A target transverse speed of sound among crystals of space group C2/c

The search looks among 13 crystals of space group C2/c for one with a transverse speed of sound of 3.8 km/s, within 0.1 km/s. Each candidate is calculated in turn with PBEsol in the unnamed plane-wave code.

The volume per atom of every candidate is known from earlier calculations. It is listed in the following table.

| candidate | volume per atom (Å³) |
|---|---|
| Ca2In2O5 | 13.56 |
| MgTeH2O5 | 11.81 |
| BaTiS4 | 26.73 |
| Mn5B2 | 9.09 |
| LaNbO4 | 13.58 |
| Rb2KF3 | 20.96 |
| Sr3Si2P4 | 24.35 |
| AlInSe2 | 25.14 |
| Na3ClF2 | 15.88 |
| Sr3Si2Sb4 | 31.57 |
| LuBiO4 | 12.62 |
| SrCoGe2O6 | 12.37 |
| YBiO4 | 13.05 |

Among crystals of space group C2/c, a larger volume per atom mostly goes with a lower transverse speed of sound, according to earlier results. The search made use of this.

The first candidate is LuBiO4. Its transverse speed of sound is 2.4 km/s.

The result is too low. The next crystal, Mn5B2, has a smaller volume per atom of 9.09 Å³. It yields 3.8 km/s.

This is the crystal that was looked for. No further crystals were checked.